## A search over share of Sn replaced by Pb for a target mean nearest-neighbour distance of SnTe (rock salt)

At which share of Sn replaced by Pb does SnTe (rock salt) have a mean nearest-neighbour distance of 3.253 Å, within 0.003 Å? We answer this question with PBE calculations in CP2K. Our runs are limited to the settings 0, 25, 50, 75 and 100 %.

At 0 %, our first run yields 3.220 Å. I start at one end of the range, and the result falls short. This leaves settings on one side only. With 25 %, the value becomes 3.237 Å. The last two runs suggest, by a straight line, that the target lies at about 49 %. We therefore run at 50 %, the closest available choice, and get 3.253 Å. This lies within the tolerance of the target, so the search ends after three runs.